Setting the strain along [0001] under uniaxial stress to reach a chosen density in GaAlN2 (P3m1)

For GaAlN2 (P3m1), we search for the strain along [0001] under uniaxial stress that brings the density to 4.685 g/cm³. A result within 0.004 g/cm³ counts as a match. The method is PBEsol, and the program is VASP. The runs are limited to -1, 0, +1 and +2 %.

The first result, at 0 %, is 4.744 g/cm³. It is known that stretching a crystal usually lowers its density. The current value is too high, so the next setting was +1 %. This run gave 4.715 g/cm³. We draw a straight line through the last two results. It meets the target at about +2.0 %. So we run at +2 %, the closest available setting, and get 4.685 g/cm³. This result is within the tolerance. The search took three runs in total.

Here are all the runs, from first to last.

| strain (%) | density (g/cm³) |
|---|---|
| 0 | 4.744 |
| 1 | 4.715 |
| 2 | 4.685 |